Search over biaxial strain in the (0001) plane for a chosen density of MgSiO3 (R-3)

Target: a density of 3.72 g/cm³ for MgSiO3 (R-3), within 0.01 g/cm³. Setting varied: biaxial strain in the (0001) plane. Each run is calculated with r2SCAN in the unnamed code. Calculations can be performed at -1.5, 0, +1.5 and +3 % only.

At 0 %, the first run yields 3.81 g/cm³.

It is known that stretching a crystal usually lowers its density. As the value so far is too high, +1.5 % is the appropriate next setting. It yields 3.72 g/cm³. The result matches the target 3.72 g/cm³ within the tolerance, so no further runs are needed.